For Ta2O5 (Cmmm), the share of O replaced by P is to be found at which the distance to the site's neighbours comes to 1.901 Å, with a tolerance of 0.030 Å. The runs are done with PBE in Quantum ESPRESSO. Runs may be carried out at 0, 5, 10 and 20 %, and at no other settings.

At 10 %, a value of 2.430 Å is found in the first run. The value is too high. Since the direction is not yet known, 5 % is tried next, and 2.386 Å is obtained. Since the last step was in the right direction but too small, 0 % is calculated next, yielding 1.915 Å. This result is accepted, as it falls within the tolerance of the target. The search required three runs.